**Selecting from single layers that contain sulfur by their minimum direct gap**

Among 12 single layers that contain sulfur, which one reaches a minimum direct gap of 0.68 eV within 0.08 eV? The minimum direct gap is calculated for a single candidate at a time, using r2SCAN in VASP. For each candidate, the mean nearest-neighbour distance is available from previous calculations and is listed below.

<table>
<tr><th>candidate</th><th>mean nearest-neighbour distance (Å)</th></tr>
<tr><td>SiSn2S6</td><td>2.393</td></tr>
<tr><td>ReMoS4</td><td>2.385</td></tr>
<tr><td>Sn3Te2Se3S</td><td>2.730</td></tr>
<tr><td>CdMoSO6</td><td>1.743</td></tr>
<tr><td>GeSb2S4</td><td>2.642</td></tr>
<tr><td>Hf3TeSeS4</td><td>2.588</td></tr>
<tr><td>NbS2Br2</td><td>2.394</td></tr>
<tr><td>Ge3TeSeS4</td><td>2.444</td></tr>
<tr><td>Ga4Se3S</td><td>2.413</td></tr>
<tr><td>PdS2</td><td>2.166</td></tr>
<tr><td>GeBi2S4</td><td>2.698</td></tr>
<tr><td>Sn2SeS</td><td>2.608</td></tr>
</table>

Among single layers that contain sulfur, a larger mean nearest-neighbour distance has mostly gone together with a smaller minimum direct gap in earlier results. This helps us decide which candidate to try.

Hf3TeSeS4 goes first, with a minimum direct gap of 1.73 eV. Too high, so we move to a larger mean nearest-neighbour distance and try Sn3Te2Se3S (2.730 Å). Its result is 0.29 eV. From the last two results, a straight line reaches the target at a mean nearest-neighbour distance of about 2.692 Å. We take GeBi2S4 (2.698 Å), the nearest remaining candidate, and get 0.62 eV. This is the crystal we were looking for, and the search ends here.